# Screening crystals that contain zinc for a target minimum direct gap

We searched among 12 crystals that contain zinc for one with a minimum direct gap of 1.217 eV, within 0.100 eV, calculating the minimum direct gap with G0W0@PBEsol in VASP for one candidate at a time. All calculations were performed on structures that had previously been relaxed with PBE. The known values of the mean atomic mass for the candidates are collected in the following table.

| candidate | mean atomic mass (u) |
|---|---|
| ZnSe (zinc blende) | 72.18 |
| MgZnO2 (Cmmm) | 30.42 |
| ZnSiN2 (R3m) | 30.37 |
| LaZnPO (P4/nmm) | 62.82 |
| MgZnW2O8 (P2) | 48.78 |
| Ca2ZnN2 (I4/mmm) | 34.71 |
| LaZnNO (P4/nmm) | 58.57 |
| MgZn2SeS2 (P3m1) | 49.69 |
| ZnCdSeS (Pmm2) | 72.21 |
| ZnO (rock salt) | 40.69 |
| BaZnAsF (P4/nmm) | 74.16 |
| MgZnO2 (R3m) | 30.42 |

Earlier results for crystals that contain zinc show that those with a higher mean atomic mass mostly have a smaller minimum direct gap, and this trend guided the choice among the candidates.

For the first candidate, MgZnO2 (Cmmm), we obtain a minimum direct gap of 3.727 eV.

This is above the target, so we turned to a crystal with a higher mean atomic mass, namely BaZnAsF (74.16 u), which gives 0.883 eV.

A straight line through the last two results puts the target at a mean atomic mass of about 69.02 u. Of the candidates left, ZnSe comes nearest, with 72.18 u. It gives 2.058 eV.

As the value lies above the target, the search continued with ZnCdSeS, which has a higher mean atomic mass of 72.21 u and gives 1.555 eV.

The search does not yield a crystal with the desired properties. On the basis of the results already in hand and the rule that directed the choice of candidates, such a crystal would have a mean atomic mass from 72.21 u to 74.16 u, but none of the untried candidates lies in this range. The nearest approach to it came from BaZnAsF, with 0.883 eV.